Among 12 crystals that contain hafnium, I want the one whose formation energy comes to −0.5660 eV/atom within 0.1000 eV/atom. The formation energy is calculated with PBE in CP2K 2026.2, candidate by candidate. I collect the mean nearest-neighbour distance of each candidate from earlier calculations in the table below.

| candidate | structure | mean nearest-neighbour distance (Å) |
|---|---|---|
| ZrHfNbNiSi4 | P1 | 2.48 |
| HfSi5Ge3C3 | P3m1 | 2.19 |
| ZrHf2NbPb4O12 | I4/mmm | 2.22 |
| Hf4Si3Ge | P2/m | 2.71 |
| SrMgHfTiO6 | Pmmm | 2.14 |
| Mg4HfSiO8 | C2/m | 1.92 |
| HfTaC | P3m1 | 2.22 |
| BaCaHfSnO6 | I-4 | 2.19 |
| Sr4ZrHf2TiO12 | P4/m | 2.16 |
| Hf3InN4 | Pm-3m | 2.30 |
| HfWO4 | Pc | 2.05 |
| ZrHf2Nb2N5 | I4mm | 2.23 |

In earlier results for crystals that contain hafnium, mean nearest-neighbour distances and formation energies mostly rise together, a larger mean nearest-neighbour distance with a higher formation energy. That guides which candidate I try.

The first crystal I calculate is ZrHf2Nb2N5, with a formation energy of −1.5644 eV/atom.

Too low, so next a crystal with a larger mean nearest-neighbour distance: ZrHfNbNiSi4, at 2.48 Å. It gives −0.5630 eV/atom.

This is the crystal sought. Search finished after two runs.